The question addressed here is what strain along [001] under uniaxial stress gives Ge5SnN8 (F-43m) a band gap of 1.253 eV, to within 0.007 eV. Each step is a calculation with PBE, carried out in SIESTA. The available settings are limited to -1.6, -0.8, 0, +0.8 and +1.6 %.

The first run, at 0 %, gives 1.333 eV. This is too high, and a single run does not show which direction to take, so a second run is made at +0.8 %. It gives 1.292 eV. The last two runs, joined by a straight line, point to about +1.56 %. Taking the nearest available setting, +1.6 %, gives 1.254 eV. The value is accepted, being within the tolerance, and the search ends.